Sought: the strain along [1-100] under uniaxial stress at which ZnAlSbTe (R3m) has a maximum zone-centre phonon frequency without LO shift of 320.88 cm⁻¹, within 0.40 cm⁻¹. Calculated with PBEsol in the unnamed code. Runs are possible only at the following settings: -2, -1, 0, +1 and +2 %.

At 0 % the result is 318.39 cm⁻¹. This is too low, and one run does not show which way to go. A second run at +1 % gives 316.60 cm⁻¹. Taking the last two runs as a straight line, the target falls at about −1.4 %. The closest setting available, −1 %, yields 320.66 cm⁻¹. This is within the tolerance. The search is complete after three runs.